This part of the work searches over pressure for TaNbIn2Se4 (P-6m2) until its lattice parameter c matches 36.4907 Å to within 0.0500 Å, using PBEsol calculations in VASP. For now, the set of settings we can run is limited to 0, 1.5, 3 and 4.5 GPa.

First up is the run at 0 GPa, which gives 36.8691 Å. So far the result is too high. Since pressure usually shortens the lattice parameters, we moved to 3 GPa next, and that gave 36.2030 Å. A linear estimate from the last two runs points to about 1.7 GPa. The nearest available setting is 1.5 GPa, and it gives 36.5037 Å. That result falls inside the tolerance, which completes the search.